The task was to identify which of 13 films with (100) faces has an ionisation energy of 5.00 eV within 0.10 eV. The ionisation energy was computed successively for individual candidates with PBEsol in Quantum ESPRESSO.

Values of the mean nearest-neighbour distance from earlier calculations are collected for all candidates in the following table.

```json
[
  {"candidate": "Mg3Br4F2(100)", "crystal structure": "I4/mmm", "film": "11.6 Å", "mean nearest-neighbour distance (Å)": 2.2537},
  {"candidate": "Pb4TeSe2S(100)", "crystal structure": "C2/m", "film": "7.1 Å", "mean nearest-neighbour distance (Å)": 2.8358},
  {"candidate": "TiGeO4(100)", "crystal structure": "Cmmm", "film": "9.6 Å", "mean nearest-neighbour distance (Å)": 1.8591},
  {"candidate": "MgTa2O6(100)", "crystal structure": "P4_2/mnm", "film": "7.1 Å", "mean nearest-neighbour distance (Å)": 1.9076},
  {"candidate": "Al2InSbAs2(100)", "crystal structure": "Imm2", "film": "4.2 Å", "mean nearest-neighbour distance (Å)": 2.4832},
  {"candidate": "Cd5Se4S(100)", "crystal structure": "Immm", "film": "7.9 Å", "mean nearest-neighbour distance (Å)": 2.6183},
  {"candidate": "Sr2HfTiO6(100)", "crystal structure": "I4/m", "film": "8.4 Å", "mean nearest-neighbour distance (Å)": 2.0378},
  {"candidate": "Al3Cu2AgO6(100)", "crystal structure": "C2/m", "film": "6.5 Å", "mean nearest-neighbour distance (Å)": 1.8106},
  {"candidate": "MgCd4Te3Se2(100)", "crystal structure": "I-4m2", "film": "6.7 Å", "mean nearest-neighbour distance (Å)": 2.6734},
  {"candidate": "HfSnO4(100)", "crystal structure": "Cmmm", "film": "6.8 Å", "mean nearest-neighbour distance (Å)": 1.9992},
  {"candidate": "GaInSb2(100)", "crystal structure": "Pmn2_1", "film": "8.9 Å", "mean nearest-neighbour distance (Å)": 2.6769},
  {"candidate": "ZnSb2O6(100)", "crystal structure": "P4_2/mnm", "film": "9.4 Å", "mean nearest-neighbour distance (Å)": 1.9723},
  {"candidate": "YMnO3(100)", "crystal structure": "Pnma", "film": "5.6 Å", "mean nearest-neighbour distance (Å)": 1.9413}
]
```

Earlier results for films with (100) faces show that those with a larger mean nearest-neighbour distance mostly have a lower ionisation energy. This trend was used to guide the choice among the candidates.

The search started with ZnSb2O6(100), whose ionisation energy comes out as 8.07 eV.

To lower the result, we selected a crystal with a larger mean nearest-neighbour distance: GaInSb2(100), at 2.6769 Å. Its calculation yields 4.80 eV.

Linear estimation from the two most recent results points to a mean nearest-neighbour distance of about 2.6338 Å. Among the remaining crystals, Cd5Se4S(100), with 2.6183 Å, is closest and gave 5.06 eV.

This agrees with the target of 5.00 eV within the tolerance, so this crystal is the one sought, identified after three runs.